**Selecting one of the crystals of space group Pmn2_1 by its shear modulus**

Which of 12 crystals of space group Pmn2_1 has a shear modulus of 86.5 GPa, within 2.0 GPa? The shear modulus is calculated for one candidate at a time, with PET-OMat-S in UPET. The following table shows the mean nearest-neighbour distance for each candidate, taken from earlier calculations.

```
candidate   mean nearest-neighbour distance (Å)
ZrPdSi2                                  2.5892
ZrNiSi2                                  2.4633
CoIrSi2                                  2.3396
TiAl2Ni                                  2.6008
Pd2GePb                                  2.6423
Ti2Ag2SiGe                               2.5520
Y2Ru2SiGe                                2.6343
HfPtSi2                                  2.5909
ZrPtSi2                                  2.5881
TaNbAsP                                  2.5619
CoAgSn2                                  2.6519
ZrCoSi2                                  2.4503
```

Earlier results for crystals of space group Pmn2_1 show that those with a larger mean nearest-neighbour distance mostly have a lower shear modulus. This trend guided the choice of candidates.

1. The first calculation, for ZrPdSi2, gives 52.9 GPa.
2. This is too low. A crystal with a smaller mean nearest-neighbour distance is next. This is ZrCoSi2, with a mean nearest-neighbour distance of 2.4503 Å. It gives 67.8 GPa.
3. This lies below the target. A smaller mean nearest-neighbour distance is needed. CoIrSi2 has 2.3396 Å and gives 85.5 GPa.

This crystal is the one sought. The search needed three runs in total.